We want to find the share of Se replaced by Te at which PdBiSe (P2_13) has a lattice parameter a of 6.6723 Å, give or take 0.0100 Å. The runs use optB88-vdW in SIESTA. You can choose from 0, 25, 50, 75 and 100 %. Other settings cannot be run.

Running at 100 % first, we obtain 6.8308 Å. With the first run at the end of the range already too high, every remaining candidate lies on one side. The workflow picks 75 % and obtains 6.7791 Å. From the last two runs, a linear estimate lands at about 23 %. The closest setting we have is 25 %. There the value is 6.6673 Å. This is within the tolerance of the target, so the search stops here.